This entry searches 11 crystals that contain niobium for a formation energy of −1.65 eV/atom. A deviation of 0.04 eV/atom is accepted. Each candidate is calculated in turn with PET-MAD-S 1.6 in UPET 0.3.1. Earlier calculations give the volume per atom of each candidate. The table lists these values.

| candidate | volume per atom (Å³) |
|---|---|
| TaNbSb2 (Imm2) | 21.39 |
| ScNbMo2 (P2/m) | 17.35 |
| Nb2Ge2BiSb (P4mm) | 19.78 |
| NbSi3C4 (P3m1) | 11.29 |
| ZrTiNbN3 (Imm2) | 10.84 |
| NbSn2 (Fddd) | 22.44 |
| TaNbMoP3 (P3m1) | 15.34 |
| NbAlN2 (P3m1) | 11.82 |
| TaNbSi2 (P4/mmm) | 16.71 |
| NbSi3C4 (R3m) | 11.26 |
| Ta2Nb2As3P (P1) | 17.07 |

Among crystals that contain niobium, a larger volume per atom mostly goes with a higher formation energy. This rule comes from earlier results. It is used to pick the next candidate. The first candidate is NbSi3C4 (R3m). Its formation energy comes out as −0.16 eV/atom. The target is lower. Hence ZrTiNbN3 is tried, whose volume per atom is smaller at 10.84 Å³. Its value is −1.67 eV/atom. This crystal is the one that was looked for.